The share of P replaced by N at which Ga4AsP3 (Pmm2) reaches the target lattice parameter a

At which share of P replaced by N does the lattice parameter a of Ga4AsP3 (Pmm2) reach 3.92 Å, within 0.03 Å? Calculations with PBE in Quantum ESPRESSO 7.5 are used to find out. Calculations are available only at 0, 33.3, 66.7 and 100 %.

Run one is made at 66.7 % and gives 3.59 Å. The value is below the target, but the direction of change is not yet known. At 0 %, a second run gives 3.93 Å. This meets the tolerance. The search is complete.